The question here is at which biaxial strain in the (0001) plane the density of Al7Sb3As4 (R3m) reaches 4.028 g/cm³, within 0.010 g/cm³. We answer it with PBE calculations in VASP. Runs can only be done at the following settings: -4.5, -3, -1.5 and 0 %.

The first result, at -1.5 %, is 3.933 g/cm³.

Given that stretching a crystal usually lowers its density, and with the last value too low, the search moves on to -3 %. That run gives 4.024 g/cm³. With that, the result is inside the tolerance and no further runs are needed.